From a pool of 17 crystals that contain copper, one candidate at a time is calculated with PET-MAD-S 1.6 in UPET, with the goal of finding a mean nearest-neighbour distance of 2.71 Å to within 0.04 Å. The table below lists the previously known mean atomic mass of each candidate.

```
candidate          structure  mean atomic mass (u)
MgCu3Se2S2              P3m1                 54.63
LiCuAu                  Imma                 89.15
NaY2CuS4                Cmcm                 49.07
SrCuO2                  Cmcm                 45.79
Sc2CuSn                F-43m                 68.04
CuAg2Sn                   Pm                 99.50
Cu3Pd             Cu3Au type                 74.26
Cu4PbP10                 R3m                 51.41
CuBSe2                 I-42d                 58.07
CaCu2Sn2                C2/m                 80.92
Cu3Ag3Bi2               Pmm2                116.53
Ti2AlCu               I4/mmm                 46.57
AlInCu2O4               C2/m                 41.61
NiCu2O3             P4_2/mmc                 38.96
BaCuF3      cubic perovskite                 51.57
ZnCu2GeS4                 P1                 49.17
Cu2Pt                   C2/m                107.39
```

For crystals that contain copper, earlier data suggest that the mean nearest-neighbour distance is mostly larger where the mean atomic mass is higher, which is used to direct the search. Cu3Pd is calculated first and gives 2.60 Å. Since the result lies below the target, the next candidate should have a higher mean atomic mass. The choice is CaCu2Sn2 (80.92 u), giving 2.68 Å. The result agrees with 2.71 Å within the tolerance, so this crystal is the one sought.